Using LDA in Quantum ESPRESSO, we looked for the biaxial strain in the (0001) plane at which the minimum direct gap of Al3As2P (P3m1) comes to 1.957 eV, allowing a deviation of 0.008 eV. All structures were relaxed with PBEsol before these calculations. The available runs are restricted to -0.5, 0, +0.5 and +1 %, and intermediate settings were not computed.

The search began at −0.5 %, where the value is 2.046 eV. With the first run at an extreme setting giving too high a value, there was only one way to go, and +0.5 % was run next, giving 1.962 eV. This meets the target: at +0.5 % the value is 1.962 eV, after two runs in total.